Calculations with PET-OMat-S in UPET were used to find, among 11 crystals of space group Imm2, one whose maximum zone-centre phonon frequency without LO shift is 268.75 cm⁻¹, within 20.00 cm⁻¹. One candidate was calculated at a time.

From earlier calculations, the following values of bulk modulus are available for the candidates:

```
candidate,bulk modulus (GPa)
AlIn2SbP2,54
Si5GeC4,163
In3SbAsP,46
Ge9Sn,53
Ta3NbN4,337
HgPb2Te3,18
B5As2N3,197
CoPtRuSi6,149
Al2CuAg,98
NbVN2,320
Al2InAsN2,98
```

In the search, use was made of earlier results for crystals of space group Imm2, which show that a higher maximum zone-centre phonon frequency without LO shift is mostly found together with a higher bulk modulus.

The first candidate taken was B5As2N3, and its maximum zone-centre phonon frequency without LO shift came out as 991.38 cm⁻¹. Too high a result was obtained, and the next candidate, In3SbAsP, was picked for its lower bulk modulus of 46 GPa. Its result is 269.03 cm⁻¹. This crystal is therefore the one that was looked for, and the search was ended there.